The task is to find one of 11 crystals of space group P3m1 whose volume per atom is 34.867 Å³, within 0.700 Å³. The volume per atom is obtained from calculations with MACE-MPA-0 in MACE, made for a single candidate at a time.

The mean atomic mass is already known for every candidate and is listed in the table below.

\begin{tabular}{lr}
\hline
candidate & mean atomic mass (u) \\
\hline
SrMgCuSb2 & 84 \\
Al5BP6 & 28 \\
LuY2ScO6 & 49 \\
SiGePb & 103 \\
AlCoAg2 & 75 \\
Mg4TeSeS2 & 46 \\
Al3In3Sb4N2 & 78 \\
AlB2N3 & 15 \\
MgZn8CdO10 & 41 \\
Hg3Te2Se & 156 \\
Al5In2BN8 & 30 \\
\hline
\end{tabular}

The candidates are chosen with a rule drawn from earlier results for crystals of space group P3m1, in which those with a higher mean atomic mass have mostly shown a larger volume per atom.

1. For the first candidate, Al5BP6, the volume per atom is found to be 19.372 Å³.
2. This is too low, so a crystal with a higher mean atomic mass comes next: SiGePb, whose mean atomic mass is 103 u. It gives 27.982 Å³.
3. As the last result is too low, we move to Hg3Te2Se, whose mean atomic mass is higher at 156 u, and obtain 35.099 Å³.

The value lies within the tolerance, so this is the crystal the search was meant to find.